Ge (diamond): tuning the entropy at 298 K through the share of Ge replaced by C

For Ge (diamond), the entropy at 298 K depends on the share of Ge replaced by C. The aim is an entropy at 298 K of 14.66 J/(K·mol of atoms), within 2.00 J/(K·mol of atoms). We calculate it with PET-OMAD-S in UPET 0.3.1. Calculations are available only at the following settings: 0, 37.5, 50, 87.5 and 100 %.

We begin at 0 %. The result is 32.95 J/(K·mol of atoms).

The value from the first run is too high. That run used the outermost setting, so nothing lies further in that direction. We therefore turn to 50 %, and obtain 14.64 J/(K·mol of atoms).

This is within the tolerance. No further run is needed.